Goal: among 8 crystals of three elements, find one with an electronic permittivity of 8.42 (tolerance 0.20). Each candidate is calculated separately in VASP at the PBEsol level. Known minimum direct gap values for the candidates, from earlier calculations:

| candidate | structure | minimum direct gap (eV) |
|---|---|---|
| Al6P5N | P31m | 1.56 |
| K3ZnH5 | I4/mcm | 3.56 |
| CsYF4 | R-3m | 7.15 |
| ZnSiO3 | R-3 | 4.06 |
| AlBiO3 | R3c | 2.92 |
| CsKBr2 | P-3m1 | 4.24 |
| ZnBeTe2 | P3m1 | 1.83 |
| Hf3SnO8 | I-42m | 3.76 |

Earlier results for crystals of three elements show that those with a larger minimum direct gap mostly have a lower electronic permittivity. This guides the choice.

Beginning with AlBiO3 gives 6.23. The result lies below the target. The next candidate therefore has a smaller minimum direct gap: Al6P5N, at 1.56 eV, which gives 8.45. This crystal fits the target, and the search ends after two runs.